## Screening crystals that contain gallium for a target effective hole mass

Which of 9 crystals that contain gallium has an effective hole mass of 0.747 mₑ, within 0.020 mₑ? Candidates are calculated one at a time with PBEsol in Quantum ESPRESSO 7.5. Crystal structures come from a prior relaxation with PBE.

The band gap of every candidate is known from earlier calculations and is listed below.

```
candidate  structure  band gap (eV)
YScGaN3         P3m1          0.783
GaInP2           R3m          0.455
GaInP2         P-4m2          0.662
GaIn2BP4       P-4m2          0.357
Ga3As2P         P3m1          0.452
InGaZnO4         R3m          1.031
Al5GaN6           R3          3.515
Al2GaInN4       P3m1          1.113
Al2GaBN4        P3m1          3.326
```

The choice is guided by earlier results for crystals that contain gallium: a larger band gap there mostly comes with a larger effective hole mass.

YScGaN3 comes first and gives 0.618 mₑ. To raise the result, Al2GaInN4 is tried, with a larger band gap of 1.113 eV. It gives 0.625 mₑ. This is too low, so the next candidate has a larger band gap: Al2GaBN4, with 3.326 eV. It gives 0.750 mₑ. The crystal therefore meets the target 0.747 mₑ, which completes the search.